# Searching among crystals of space group P4/mmm for a chosen density

We seek a crystal with a density of 11.0 g/cm³, within 0.3 g/cm³, among 11 crystals of space group P4/mmm. Each candidate is calculated in turn with LDA, using VASP 6.6.1. The table below lists the candidates together with their mean atomic mass, which is already known.

| candidate | mean atomic mass (u) |
|---|---|
| WClO2 | 62.8 |
| AuPt | 196.0 |
| K2TaBiO6 | 56.4 |
| ZrGe2SnO6 | 45.1 |
| TiCo2Ir | 89.5 |
| CoPtSi4 | 61.1 |
| Li5TiAs2N | 27.4 |
| WBrO2 | 73.9 |
| HfZn2Ga | 94.7 |
| Fe2Ni9Pt | 69.6 |
| AlCo2Ag | 63.2 |

In crystals of space group P4/mmm, the density has mostly increased with the mean atomic mass in earlier results. The search relies on this tendency when choosing candidates.

1. First, TiCo2Ir is examined. Its density is 12.6 g/cm³.
2. Too high a value calls for a lower mean atomic mass. The candidate Fe2Ni9Pt, with 69.6 u, is calculated next and gives 10.9 g/cm³.

This crystal meets the target of 11.0 g/cm³ within the tolerance. Two runs were needed in total.